The question now is at which biaxial strain in the (0001) plane the volume per atom of ZnHg7Te5Se3 (R3m) reaches 31.9 Å³, to within 0.1 Å³. I answer it with PBEsol calculations in VASP. I can only run the calculation at 0, +0.75, +1.5 and +2.25 %, so I will restrict the search to these settings.

Starting at 0 %, I find 31.6 Å³. I have a value that is too low. Because stretching a crystal usually gives it more volume, the next setting to try is +1.5 %, and it yields 32.2 Å³. A straight line through the last two runs reaches the target at about +0.75 %. The nearest setting available is +0.75 %, which gives 31.9 Å³. That is within the tolerance, so I stop here.